### Setting the density of Sr2TaBiO6 (Amm2) through the pressure

The goal is a density of 7.07 g/cm³ for Sr2TaBiO6 (Amm2), within 0.03 g/cm³. We look for the pressure that gives it. The runs use PBEsol in VASP 6.6.1. There are runs at 0, 1.5, 3 and 4.5 GPa. Those are the only settings we can use.

At 0 GPa, the first run gives 6.68 g/cm³. Right now we are too low. From physics, pressure raises the density. So the next run should use 1.5 GPa. That run gives 6.89 g/cm³.

Draw a straight line through the last two runs. It hits the target at about 2.8 GPa. The nearest setting we can use is 3 GPa, and it gives 7.07 g/cm³. This meets the target 7.07 g/cm³ within the tolerance. No more runs are needed.